Search over biaxial strain in the (100) plane for a target mean nearest-neighbour distance in Cd2Hg2Te3S (Pm)

This section describes a search for the biaxial strain in the (100) plane that brings the mean nearest-neighbour distance of Cd2Hg2Te3S (Pm) to 2.7421 Å, within a tolerance of 0.0010 Å. All runs used PW91 in SIESTA. Runs could be performed only at -2.4, -1.2, 0, +1.2 and +2.4 %.

At +1.2 %, the first calculation yields 2.7355 Å.
Our value is too low. We know that stretching a crystal usually moves its atoms apart, so the next setting to try is +2.4 %, and it yields 2.7427 Å.
With this, the target of 2.7421 Å is met within the tolerance, and the search is finished after two runs.